# Volume per atom of crystals of space group Pm-3m: search for a target value

Among 8 crystals of space group Pm-3m, one with a volume per atom of 35.58 Å³ (tolerance 0.70 Å³) is sought. Each candidate is calculated in turn at the PBE level in VASP. For all candidates the mean atomic mass is available in advance:

```
candidate  mean atomic mass (u)
SrRh6                       101
Zn3InN3                      50
Be6Ge                        18
CsBa3C3                      83
In3Mo3Te                    109
Cu6Mo                        68
KGe3Pb                       93
V3NiPb                       84
```

The selection uses a trend from earlier results for crystals of space group Pm-3m: where the mean atomic mass is higher, the volume per atom is mostly larger. The search starts with CsBa3C3, which gives 34.69 Å³. Below target. Next is KGe3Pb, with a higher mean atomic mass (93 u). Result: 35.84 Å³. The crystal therefore matches the target, and no further candidates are needed.